This search uses LDA in FLEUR MaX-R8.1 to find out at which shear strain between [001] and [110] the minimum direct gap of SrTiO3 (cubic perovskite) comes to 1.998 eV, within 0.010 eV. Structure relaxation was done separately, with HSE06, ahead of the calculations reported here. For this, the options are 0, +1.5, +3 and +4.5 %, with nothing outside that list.

First up is +1.5 %, giving 2.067 eV.

Since the result is above the target and one run cannot show the way, the next run is at +3 %. It comes out at 1.998 eV. Close enough to 1.998 eV, so no further runs are needed.